In this example we want to find the pressure at which the volume per atom of MoSbBr (P-6m2) comes to 20.8 Å³, within 0.1 Å³. We answer this with calculations using PBE+D3(BJ) in VASP 6.6.1. Only 0, 1, 2 and 3 GPa are available as settings for the runs, and any answer must be chosen from among them.

The first run is made at 0 GPa and gives a value of 21.6 Å³.

Since the result so far is too high and since pressure lowers the volume per atom, the sensible next step is 2 GPa. Running it gives 20.8 Å³.

The result lies within the tolerance, which means the search is finished. Reaching 20.8 Å³ took two runs.